### Screening crystals of space group P3m1 that contain nitrogen for a target bulk modulus

To find a crystal among 10 crystals of space group P3m1 that contain nitrogen with a bulk modulus of 209.84 GPa, within 7.00 GPa, the candidates were calculated one by one with PBEsol, using the unnamed code.

Values of the formation energy for all candidates came from earlier calculations and are shown below.

```
candidate	formation energy (eV/atom)
ScAl2InN4	-1.075
AlInSbN	0.008
ZrNbN	-1.148
Ti2NbCN2	-1.433
AlGa3P2N2	-0.310
Hf2NbCN2	-1.445
Zr2NbCN2	-1.451
TiTaN	-1.257
HfMoCN	-0.702
Al2Ga3BN6	-0.863
```

Among crystals of space group P3m1 that contain nitrogen, earlier results had shown that a higher formation energy was mostly accompanied by a lower bulk modulus. I used this to choose the next candidate.

First, ScAl2InN4 was calculated, with a result of 164.56 GPa. The value fell short of the target, and Hf2NbCN2, whose formation energy of -1.445 eV/atom was lower, was calculated next. It gave 282.57 GPa. The last two results, joined by a straight line, pointed to a formation energy of about -1.217 eV/atom. The nearest remaining candidate, TiTaN with -1.257 eV/atom, gave 247.27 GPa. A straight line through the last two results gave about -1.058 eV/atom for the formation energy at the target. The candidate left closest to this was ZrNbN, at -1.148 eV/atom, and it gave 212.35 GPa. This crystal met the target within the tolerance, which concluded the search after four runs.